Biaxial strain in the (0001) plane as a control on the minimum direct gap of Si3Ge3N8 (P-6)

Calculations with HSE06@PBE in GPAW are used to determine the biaxial strain in the (0001) plane at which Si3Ge3N8 (P-6) has a minimum direct gap of 4.823 eV, to within 0.040 eV. Structural relaxation had been carried out beforehand with PBE, and these structures were used without change. Calculations are available only at the following settings: -2, -1, 0, +1 and +2 %.

The first run, at 0 %, gives 4.481 eV. The value is too low, but with only one point the direction is unclear. A run at +2 % gives 3.955 eV. A linear estimate from the last two results places the target near -1.3 %. We therefore run at -1 %, the closest available setting, and obtain 4.673 eV. A straight line through the last two runs reaches the target at about -1.6 %. The nearest available setting is -2 %, which gives 4.803 eV. The value falls within the tolerance, and the search stops here, having used four runs.